# A target ionisation energy among films with (110) faces

Which of 13 films with (110) faces has an ionisation energy of 4.375 eV, within 0.100 eV? To answer this, candidates are calculated one after another with LDA in VASP.

The band gap of each candidate is known from earlier calculations and is listed in the table below.

```
candidate     crystal structure                     film  band gap (eV)
BP(110)             zinc blende                    9.5 Å          0.349
SrF2(110)              fluorite                    6.0 Å          5.456
GaSb(110)           zinc blende                   10.7 Å          0.377
CaTe(110)             rock salt                    4.5 Å          2.147
ZrSnS4(110)                Imma                   10.2 Å          1.099
HfSiO4(110)            I4_1/amd                    9.2 Å          4.472
In3AsP2(110)                  –  12 Å, As at the surface          0.921
CdTe(110)           zinc blende                   13.6 Å          1.176
ZnGeAs2(110)              I-42d                    7.9 Å          0.287
ScInN2(110)              P4/mmm                    9.0 Å          0.194
SnSeS(110)               I4_1md                    7.9 Å          0.633
AgInTe2(110)              I-42d                    9.0 Å          1.026
Ta2O5(110)                 Cmmm                    3.7 Å          2.815
```

Among films with (110) faces, a larger band gap has mostly come with a higher ionisation energy in earlier results. The search used this to decide which candidate to try.

Starting with ZrSnS4(110), the calculated ionisation energy is 6.352 eV. Too high, so a crystal with a smaller band gap is tried: ScInN2(110), at 0.194 eV, which gives 4.104 eV. From a straight line through the last two results, the target should lie at a band gap of about 0.303 eV. ZnGeAs2(110), at 0.287 eV, is the nearest of those left and gives 5.087 eV. The search ends here without a match. After three runs, the results and the search rule place the band gap of the wanted crystal between 0.194 eV and 0.287 eV, but no remaining candidate falls in that interval. ScInN2(110) came closest at 4.104 eV.